Calculations (PBEsol, VASP 6.6.1) are used to find at which biaxial strain in the (001) plane the net spin moment per atom of Nb2Cr2C3 (I4/mmm) equals 0.29 μB, to within 0.01 μB. Only the settings 0, +0.8, +1.6 and +2.4 % are available for calculation.

Starting at 0 %, a value of 0.15 μB is found. Since the first run, at the outermost setting, came out too low, the search is confined to the settings on one side of it. The next run, at +1.6 %, gave 0.24 μB. By a straight line through the two latest results, the target lies at about +2.49 %. The run at +2.4 %, nearest to it, gives 0.29 μB. The result lies within the tolerance of the target, so the search was ended after three runs.